Finding the biaxial strain in the (0001) plane that gives ZnSnO3 (R-3) its desired maximum zone-centre phonon frequency without LO shift

At which biaxial strain in the (0001) plane does the maximum zone-centre phonon frequency without LO shift of ZnSnO3 (R-3) reach 756 cm⁻¹, within 1 cm⁻¹? Calculations with rigid-ion Morse in LAMMPS are used to answer this question. Within this study, a crystal can be computed at 0, +0.5, +1 and +1.5 % only.

The search begins at +1.5 %, where the result is 740 cm⁻¹.
With the extreme setting of the first run giving too low a result, every remaining candidate lay on a single side of it. Of these, +0.5 % was tried next, and the calculation returned 750 cm⁻¹.
Drawing a straight line through the last two points places the target near −0.10 %. The run is made at 0 %, the nearest possible setting, and returns 756 cm⁻¹.
The result falls within the tolerance, which concludes the search.